Search over 13 crystals that contain magnesium for a minimum direct gap of 3.18 eV within 0.20 eV. Method: LDA in GPAW, one candidate per run. All structures had been relaxed with r2SCAN first.

The table gives the known mean atomic mass for every candidate.

| candidate | structure | mean atomic mass (u) |
|---|---|---|
| Mg2TiSiO6 | Cm | 22.1 |
| MgGa2Se4 | I-42m | 68.5 |
| MgSiO3 | C2/c | 20.1 |
| MgS | NiAs type | 28.2 |
| MgF2 | fluorite | 20.8 |
| MgTiN2 | R-3m | 25.0 |
| Mg2TeS | R-3m | 52.1 |
| MgAlInTe2S2 | C2 | 69.3 |
| Ca2MgSe3 | Cc | 56.9 |
| MgSn2TeO6 | Fm-3m | 48.5 |
| Mg2HfGeO6 | Cc | 39.6 |
| MgZnPI | Pmm2 | 61.9 |
| MgCd2O3 | P3m1 | 49.5 |

For crystals that contain magnesium, earlier results link a higher mean atomic mass mostly to a smaller minimum direct gap. The next candidate is picked accordingly. For Mg2TeS, tried first, the minimum direct gap comes out at 0.91 eV. The result is too low. MgS, with the lower mean atomic mass of 28.2 u, follows and gives 3.35 eV. This matches 3.18 eV within the tolerance, so this crystal is the one looked for.